Using PET-OMAD-S in UPET 0.3.1, I calculate the transverse speed of sound of 13 crystals that contain cadmium one by one until one comes to 1.720 km/s, within 0.040 km/s. From earlier calculations I already know the mean nearest-neighbour distance of every candidate:

\begin{tabular}{lr}
\hline
candidate & mean nearest-neighbour distance (Å) \\
\hline
CdF2 (fluorite) & 2.33 \\
CdHg3S4 (P-43m) & 2.53 \\
Cd2As3P (C2) & 2.43 \\
Cd3HgS4 (P-4m2) & 2.53 \\
CdS (NiAs type) & 2.72 \\
Na2CdPb (F-43m) & 3.18 \\
Zn3CdTeSe2S (Cm) & 2.44 \\
Cd6TeSe5 (R3) & 2.65 \\
ZnCdSe2 (R3m) & 2.49 \\
Cd4Te3S (P-43m) & 2.66 \\
Cd4TeS3 (Cm) & 2.56 \\
Mg4CdS5 (R3m) & 2.45 \\
MgAl2In2CdS8 (Imm2) & 2.46 \\
\hline
\end{tabular}

Earlier results for crystals that contain cadmium show that those with a larger mean nearest-neighbour distance mostly have a lower transverse speed of sound. I use this to choose the next candidate.

I start with ZnCdSe2. The calculation gives 1.939 km/s. I need a lower value, so I go to a crystal with a larger mean nearest-neighbour distance. For Cd6TeSe5, with 2.65 Å, I get 1.563 km/s. From a linear estimate through the last two results, I expect the target near a mean nearest-neighbour distance of 2.58 Å. The closest remaining candidate is Cd4TeS3, at 2.56 Å. It yields 1.727 km/s. With this result I have found the crystal I was looking for.